Sought here is the biaxial strain in the (0001) plane at which AlInP2 (P3m1) attains an elastic constant C12 of 74.46 GPa, within 1.00 GPa, as calculated with PBEsol in Quantum ESPRESSO. Only the following settings are available for the runs: -4.5, -3, -1.5 and 0 %.

The search begins at 0 %, which gives 53.98 GPa. Because the opening run already used the outermost setting and came out too low, the search could move in one direction only. The next run used -3 %, with the result 68.34 GPa. The last two runs, joined by a straight line, point to about -4.3 %. Taking the nearest setting, -4.5 %, gives 75.12 GPa. Since the result falls within the tolerance of the target, the search ends.